This search finds the pressure that gives In3TeSeS (Cm) a mean nearest-neighbour distance of 2.587 Å, within 0.002 Å. Each run is an r2SCAN+D3(BJ) calculation in the unnamed plane-wave code. The accessible settings are limited to 0, 1.5, 3 and 4.5 GPa.

The search starts at 0 GPa, which gives 2.629 Å. The current value is too high, and pressure usually brings the atoms closer together. This points to 3 GPa as the next setting. It gives 2.600 Å. A straight line through the two latest results meets the target near 4.3 GPa, so the next run uses 4.5 GPa and gives 2.588 Å. That result meets the target of 2.587 Å within the tolerance. The search stops after three runs.

For reference, the full set of runs follows in chronological order.

```
pressure (GPa)  mean nearest-neighbour distance (Å)
0                                             2.629
3                                             2.600
4.5                                           2.588
```